For RbBr (rock salt), we look for the biaxial strain in the (001) plane that brings the strain normal to the plane to -0.40 %, allowing a tolerance of 0.04 %. Each run is a PBEsol calculation in GPAW. For this question, results are available only for -1.6, -0.8, +0.8 and +1.6 %.

We begin at +0.8 %, which gives -0.19 %. The result is too high. Physics helps with the next choice here: a crystal that is stretched in a plane usually gets thinner across it. Following this, we move to +1.6 %, which gives -0.38 %. With this, the target of -0.40 % is met within the tolerance, and we stop.